Target volume per atom of V3As (Pm-3n): scan over biaxial strain in the (110) plane

We searched for the biaxial strain in the (110) plane that brought the volume per atom of V3As (Pm-3n) to 13.196 Å³, within 0.010 Å³, using r2SCAN calculations in the unnamed plane-wave code. Runs could be carried out only at 0, +0.5, +1 and +1.5 %.

Starting at 0 %, the calculation returned 13.023 Å³. The next setting followed from physics: stretching a crystal usually gives it more volume. As the value was too low, we ran +1 %, which gave 13.197 Å³.

This was close enough to the target, and we stopped the search at that point. By interpolating between the runs, we estimated that exactly 13.196 Å³ lay at about +0.994 %.